Screening crystals of space group Pmm2 by effective electron mass

Which of 9 crystals of space group Pmm2 has an effective electron mass of 1.3 mₑ, within 0.1 mₑ? The effective electron mass is calculated one candidate at a time with PBE in SIESTA 5.4.2. The geometries used here come from a prior PBEsol relaxation.

Earlier calculations provide the band gap for all candidates. They are listed here.

| candidate | band gap (eV) |
|---|---|
| KHf2BiO6 | 3.326 |
| Cs2Pb2IBr2Cl3 | 1.600 |
| BaZr2PbO6 | 3.311 |
| ScInN2 | 1.395 |
| Sr2NbBiO6 | 1.297 |
| LaNbPb2S5O | 0.917 |
| Sr2TiSnO6 | 2.235 |
| AlGaIn2As4 | 0.446 |
| Sr2HfPbO6 | 0.878 |

Earlier data on crystals of space group Pmm2 show a trend. A larger band gap mostly comes with a larger effective electron mass.

ScInN2 is calculated first. The effective electron mass is 0.3 mₑ. Too low. Next is BaZr2PbO6, whose band gap is larger at 3.311 eV. The result is 0.6 mₑ. This is too low. A crystal with a larger band gap is next: KHf2BiO6, with 3.326 eV. It gives 1.3 mₑ. This meets the target of 1.3 mₑ. The search ends here.